Here the task is to tune the strain along [100] under uniaxial stress until the density of states at the Fermi level of Fe2CoNi (P4/mmm) is 1.265 states/eV per atom, within 0.005 states/eV per atom. The runs are done with LDA in SIESTA 5.4.2. The atomic positions and cell shapes were relaxed with PBEsol first. Keep in mind that runs exist for -2.25, -1.5, -0.75 and 0 % only.

We start at 0 % and get 1.214 states/eV per atom.
With -1.5 %, the next run gives 1.307 states/eV per atom. This is the only direction left, because the first run used the last setting at one end of the range and its value was too low.
A linear estimate based on the last two runs points to about -0.82 %. We take the nearest available setting, -0.75 %, which gives 1.268 states/eV per atom.
The result is within the tolerance, and the search is finished after three runs.